Selection of a crystal from crystals that contain silicon by its band gap

The aim is to find which of 12 crystals that contain silicon has a band gap of 4.6 eV within 0.2 eV. Calculations with LDA in GPAW 26.7.0 treat the candidates one after the other. The crystal structures come from a prior relaxation with r2SCAN.

All candidates come with a known mean atomic mass, given in the following table.

```
candidate           mean atomic mass (u)
CoNiPdSi6 (Imm2)                   43.62
HfSi2GeO8 (P3m1)                   36.27
Ni2Ir3RuSi3 (P3m1)                 97.71
Al2SiGeO7 (Cm)                     24.24
Hf5TiSi4 (P4/m)                   105.27
ZnAg2SiO4 (Pc)                     46.65
Ni2PtRuSi4 (Pm)                    65.73
ZrSi2GeO8 (C2)                     29.00
Lu2Si2O7 (Fd-3m)                   47.10
SiGeO4 (Pmmm)                      27.45
Si5PbC6 (Cm)                       34.97
LuYSi2O7 (C2/c)                    39.28
```

The choice of candidates follows a trend seen in earlier results for crystals that contain silicon. In these, a higher mean atomic mass usually comes with a smaller band gap.

The first candidate is Ni2Ir3RuSi3, whose band gap comes out at 0.0 eV. The value falls short of the target. We therefore choose LuYSi2O7, whose mean atomic mass is lower at 39.28 u, and obtain 4.6 eV. The value matches the target of 4.6 eV within the tolerance, so this crystal ends the search after two runs.